The aim here is to find the biaxial strain in the (100) plane at which ZnGeSeC (I2_12_12_1) has a mean nearest-neighbour distance of 2.139 Å, within 0.001 Å, using PBEsol calculations in SIESTA 5.4.2. The permitted settings are fixed at 0, +1.5, +3 and +4.5 %, and no other values can be requested.

The first run, at 0 %, gives 2.112 Å.

Because stretching a crystal usually moves its atoms apart and the current value is too low, the workflow selects +3 % as the next setting. It returns 2.129 Å.

The last two runs, joined by a straight line, point to about +4.8 %. Running at the nearest available setting, +4.5 %, gives 2.139 Å.

As this falls within the tolerance, the search is complete after three runs.

The following table records each of the runs in turn, from first to last.

```
strain (%)	mean nearest-neighbour distance (Å)
0	2.112
3	2.129
4.5	2.139
```